### Search over thickness of a film with (001) faces for a chosen mean nearest-neighbour distance of Ni (fcc)

The aim was to find the thickness of a film with (001) faces at which the mean nearest-neighbour distance of Ni (fcc) reached 2.4687 Å, within 0.0030 Å. Calculations with PBE in VASP 6.6.1 were used. Runs were possible only at 3.5, 8.8, 14.1 and 19.3 Å.

Run 1 was made at 8.8 Å and gave 2.4512 Å. Too low, but one point did not fix the direction. A second run at 3.5 Å gave 2.4011 Å.

The last step went the wrong way, so the next run was at 14.1 Å, on the other side. It gave 2.4642 Å. The direction was right, the step too small. The next run, at 19.3 Å, gave 2.4707 Å. As this lay within the tolerance, the search stopped here, having used four runs.